This section looks at the volume per atom of Al3BN4 (P-43m). We look for the biaxial strain in the (001) plane where it equals 9.628 Å³, within 0.020 Å³. All runs use PET-OMat-S in UPET. Only the following settings are possible for the runs: 0, +1.2, +2.4 and +3.6 %.

We start at 0 %. The result is 9.396 Å³.

The value so far is too low. We know that stretching a crystal usually gives it more volume. So the next run used +1.2 %. It gave 9.524 Å³.

The last two runs give a linear estimate of about +2.2 %. The nearest available setting is +2.4 %. It gives 9.633 Å³.

This is within the tolerance, and the search is finished.